Which of 10 crystals of space group R3m that contain chlorine has an elastic constant C11 of 17.1 GPa, within 3.0 GPa? The elastic constant C11 is calculated for one candidate at a time with PET-OMat-S in UPET.

For each candidate, the formation energy is known from earlier calculations. The values follow.

| candidate | formation energy (eV/atom) |
|---|---|
| Ni3Sn2PCl | -0.298 |
| BaZrPCl | -1.329 |
| MnCdAsCl | -0.295 |
| NaYBr2Cl2 | -2.027 |
| KYBr2Cl2 | -2.123 |
| NiAgAsCl | -0.216 |
| Cu3Ag2BrCl4 | -0.501 |
| NaTiNCl | -1.238 |
| Cs2MoBr3Cl3 | -1.485 |
| RbYBr2Cl2 | -2.126 |

For crystals of space group R3m that contain chlorine, the formation energy and the elastic constant C11 mostly rise together. Earlier results show this. The choice of the next candidate follows it. The first run is for MnCdAsCl. Its elastic constant C11 is 46.7 GPa. The result is above the target. The next candidate should have a lower formation energy. NaTiNCl, at -1.238 eV/atom, gives 146.5 GPa. NaTiNCl did not behave as the rule of thumb expects. Its result went further from the target. So the formation energy alone does not decide. Since the result is too high, the next candidate has a lower formation energy. RbYBr2Cl2 (-2.126 eV/atom) gives 14.8 GPa. This crystal is the match. The search took three runs.